Finding the biaxial strain in the (0001) plane that gives BN (P6_3/mmc) the wanted band gap

The aim here is to find the biaxial strain in the (0001) plane at which BN (P6_3/mmc) has a band gap of 3.438 eV, within 0.010 eV. The calculations use GFN1-xTB in tblite 0.8.0. The available runs cover -3, -2, -1 and 0 %, and nothing in between or beyond.

The first run, at 0 %, gives 3.349 eV. At the end of the range, the first run gave a value that is too low. That leaves settings on one side only. Next is -2 %, which gives 3.531 eV. Drawing a straight line through the last two results puts the target near -1.0 %. The nearest setting we can use is -1 %, with a result of 3.439 eV. That is within the tolerance, so the search stops here.